Target: an ionisation energy of 5.42 eV, within 0.06 eV, among 12 films with (11-20) faces. Each candidate is calculated in turn using PBEsol in VASP 6.6.1.

The table sets out the band gap of every candidate, as known from earlier calculations.

| candidate | crystal structure | film | band gap (eV) |
|---|---|---|---|
| ZnCd4Te5(11-20) | R3m | 9.1 Å | 1.49 |
| Ge4SnTe4Se(11-20) | R3m | 4.2 Å | 0.53 |
| GaAlAs2(11-20) | P3m1 | 10.0 Å | 1.25 |
| MgHgTe2(11-20) | R3m | 4.6 Å | 1.94 |
| AlBSb2(11-20) | R3m | 8.0 Å | 0.34 |
| InAgO2(11-20) | R-3m | 9.8 Å | 0.45 |
| Al4InAs3P2(11-20) | R3m | 6.0 Å | 0.34 |
| Zn2CdSeS2(11-20) | P3m1 | 3.9 Å | 2.42 |
| Ga2In2SbAsP2(11-20) | – | 8 Å, Sb at the surface | 1.25 |
| SrCd2Sb2(11-20) | P-3m1 | 9.4 Å | 0.67 |
| ZnAlSbTe(11-20) | R3m | 4.3 Å | 1.74 |
| LiAlS2(11-20) | P3m1 | 9.4 Å | 2.26 |

Earlier results suggest that, within films with (11-20) faces, the ionisation energy is mostly higher where the band gap is larger. This informs the next choice. Starting with ZnCd4Te5(11-20), the calculated ionisation energy is 5.28 eV. The result falls short, so a larger band gap is tried: ZnAlSbTe(11-20), at 1.74 eV, gives 5.26 eV. ZnAlSbTe(11-20) runs against the expected trend and moves away from the target. Other factors besides the band gap play a part. The search continues. As the value is below the target, MgHgTe2(11-20) is chosen next for its larger band gap of 1.94 eV. It yields 5.46 eV. The search ends with this crystal, which meets the target after three runs.